## Sifting through crystals of three elements in pursuit of a given maximum zone-centre phonon frequency without LO shift

Among 13 crystals of three elements, is there one whose maximum zone-centre phonon frequency without LO shift comes to 503.15 cm⁻¹, within 30.00 cm⁻¹? The maximum zone-centre phonon frequency without LO shift of each candidate is worked out in turn, using PBE in VASP.

The volume per atom of every candidate is known from earlier calculations and is listed here.

\begin{tabular}{lrr}
\hline
candidate & structure & volume per atom (Å³) \\
\hline
GaIn3P4 & P-4m2 & 25.0 \\
MgSiO3 & R3c & 8.6 \\
Ca2NF & P-3m1 & 16.1 \\
NaTaO3 & Pnma & 12.1 \\
CsTlCl2 & P-3m1 & 39.2 \\
MgZnO2 & Pmmn & 9.9 \\
Cu2AsF & P-4m2 & 15.9 \\
Sn3SeS2 & P-3m1 & 25.9 \\
NiCuTe2 & P-3m1 & 19.7 \\
HfSiC2 & P-4m2 & 13.2 \\
CuAg2Sn & Pmmn & 17.9 \\
ZnCdSe2 & P3m1 & 26.6 \\
Ti2AlC & P6\_3/mmc & 14.0 \\
\hline
\end{tabular}

The choice is guided by what earlier results show for crystals of three elements: those with a larger volume per atom mostly have a lower maximum zone-centre phonon frequency without LO shift. Beginning with ZnCdSe2, we obtain a maximum zone-centre phonon frequency without LO shift of 195.22 cm⁻¹. To bring the value up, the next choice has a smaller volume per atom: CuAg2Sn, at 17.9 Å³, giving 157.74 cm⁻¹. CuAg2Sn goes the wrong way, which shows that the volume per atom alone does not decide the outcome. The search continues. Since the value is below the target, a crystal with a smaller volume per atom comes next. MgSiO3, whose volume per atom is 8.6 Å³, yields 808.55 cm⁻¹. From the last two results, the linear estimate is a volume per atom of about 13.0 Å³. HfSiC2 comes nearest among those not yet tried, with 13.2 Å³, and gives 736.43 cm⁻¹. The last result is too high. Going to a larger volume per atom means Ca2NF, with 16.1 Å³, and its result is 502.92 cm⁻¹. This is the crystal being sought, so the search ends here.